Question: which share of Se replaced by Te brings the lattice parameter b of NbWSe2S2 (single layer) to 5.75 Å, within 0.01 Å? Method: PBEsol in VASP 6.6.1. The choice of setting is limited to 0, 25, 50, 75 and 100 %.

Starting at 50 % gives a value of 5.81 Å.

This is too high. One run does not show which way to go, so a second run is made at 100 %. It gives 5.92 Å.

A straight line through the last two runs reaches the target at about 23 %. The nearest available setting is 25 %. It gives 5.75 Å.

That is within the allowed distance from 5.75 Å. The search is complete.